Using LDA in GPAW, we calculate the effective hole mass of candidates from a set of 12 crystals that contain aluminium, one at a time, until one lies within 0.02 mₑ of 0.48 mₑ. We did not relax the structures with the same method. They had already been relaxed with r2SCAN.

We start from the band gap of each candidate, which earlier calculations provide. The table shows the values.

| candidate | structure | band gap (eV) |
|---|---|---|
| AlGa2As3 | Cm | 0.627 |
| Sc3Al2InN6 | C2 | 1.212 |
| Al3GaIn2Sb2As4 | Cm | 0.331 |
| Al2Ga2SbAs2P | Aem2 | 0.598 |
| Al4Ga2AsP5 | Cm | 1.360 |
| Al2Ga2SbAs2P | Ama2 | 0.622 |
| Al5GaAs6 | Pmm2 | 1.337 |
| Al4AsP3 | Amm2 | 1.273 |
| Al5GaSbAs3P2 | Cm | 0.883 |
| Al3Ga3SbAs3P2 | Cm | 0.679 |
| AlIn3AsP3 | P3m1 | 0.408 |
| AlGa5N6 | R3 | 2.411 |

For crystals that contain aluminium, earlier results suggest that the band gap and the effective hole mass rise together: a larger band gap mostly means a larger effective hole mass. The choice of candidate follows this rule.

The search begins with Al4Ga2AsP5. Its effective hole mass is 0.30 mₑ.

We are below the target. The next crystal, AlGa5N6, has a larger band gap (2.411 eV) and gives 0.48 mₑ.

That matches the target within the tolerance, and the search ends with this crystal.